At which biaxial strain in the (001) plane does the density of Al2GaN3 (I-4m2) come to 4.27 g/cm³ within 0.01 g/cm³? This was determined from a series of PET-OMat-S+D3(BJ) calculations performed with UPET 0.3.1. Runs are available at -3, -2, -1 and 0 % and at no other settings.

Starting at -3 %, we obtain 4.39 g/cm³. Given that stretching a crystal usually lowers its density, and that the value found so far is too high, the search continues at -1 %. The result there is 4.30 g/cm³. A linear estimate based on the last two points places the target near -0.3 %. We therefore ran at 0 %, the closest setting available, and obtained 4.25 g/cm³. Between the neighbouring settings -1 % and 0 % the result passes through the target of 4.27 g/cm³, but neither setting itself comes within the tolerance. The best available result is therefore that for 0 %, 4.25 g/cm³. On a linear interpolation, the target corresponds to about -0.4 %.

The table below lists all the calculations described above in the order in which they were carried out.

```
strain (%),density (g/cm³)
-3,4.39
-1,4.30
0,4.25
```